The target is a density of 3.906 g/cm³, within 0.300 g/cm³, and the candidates are 13 crystals with the zinc-blende structure. Calculations with PBE in the unnamed code are run for one of them at a time. The mean atomic mass is already known for each candidate, as listed below.

```
candidate,mean atomic mass (u)
TaBi,195
TiBr,64
ReBi,198
CuO,40
SrTe,108
PtSe,137
VSb,86
BeH,5
SnTe,123
SiPb,118
LiF,13
GaCd,91
PtAs,135
```

For crystals with the zinc-blende structure, earlier results suggest that where the mean atomic mass is higher, the density is mostly higher as well. That points us toward the next candidate. For BeH, the first candidate, the density is 1.360 g/cm³. Since the value is too low, we pick a candidate with a higher mean atomic mass. That is TiBr, at 64 u, which yields 3.948 g/cm³. So this is the crystal in question, and no further candidates need to be checked.